Runs with PET-MAD-S 1.6 in UPET are used to find the pressure at which the mean nearest-neighbour distance of Ta3NbO10 (Amm2) equals 1.857 Å within 0.001 Å. Calculations are available only at the following settings: 0, 1.5, 3 and 4.5 GPa.

The first run, at 0 GPa, gives 1.867 Å. The value so far is too high. Since pressure usually brings the atoms closer together, the next run moves to 1.5 GPa, which gives 1.862 Å. A straight line through the last two runs reaches the target at about 3.0 GPa. The nearest available setting is 3 GPa, which gives 1.857 Å. That falls within the tolerance, which ends the search. It took three runs in total.